We're searching for the biaxial strain in the (0001) plane that gives MoTeS (P3m1) a density of 6.54 g/cm³, plus or minus 0.02 g/cm³, by running rVV10 in the unnamed code at several settings. Runs exist for -2, -1, 0, +1 and +2 %. Those are the only settings we can pick from.

We start at 0 % and get 6.36 g/cm³. The current value is too low. It is known that stretching a crystal usually lowers its density. Following that, the next setting is -2 %, with a result of 6.55 g/cm³. Since this is within the tolerance of the target value, there is no need for another run.